I look for the share of S replaced by Te that gives Cd4SeS3 (Cm) a lattice parameter a of 16.41 Å, within 0.07 Å. Method: HSE06, run in VASP 6.6.1. The available settings are 0, 33.3, 66.7 and 100 %, and nothing in between.

The first run, at 33.3 %, gives 15.98 Å.

The result is too low. With only one point I do not know which way to move, so I run 100 %: 16.90 Å.

A linear estimate gives about 64 %. I take 66.7 %, the nearest setting, and get 16.44 Å.

That is within the tolerance, so I stop here.

Below are all runs, in the order in which I ran them.

```
share replaced (%)  a (Å)
33.3                15.98
100                 16.90
66.7                16.44
```